# Biaxial strain in the (0001) plane needed for a given density in WC (WC type)

At which biaxial strain in the (0001) plane does WC (WC type) reach a density of 15.569 g/cm³, within 0.040 g/cm³? Runs with PBEsol in GPAW answer this. The grid of settings is fixed at 0, +1, +2 and +3 %, so every run has to use one of these.

Run 1: 0 %, result 15.807 g/cm³. Current result: too high. Because stretching a crystal usually lowers its density, +2 % is the setting to try next. The run gives 15.303 g/cm³. Drawing a line through the last two results gives about +0.9 %. At +1 % the result is 15.551 g/cm³. This result is close enough to 15.569 g/cm³, and the search ends.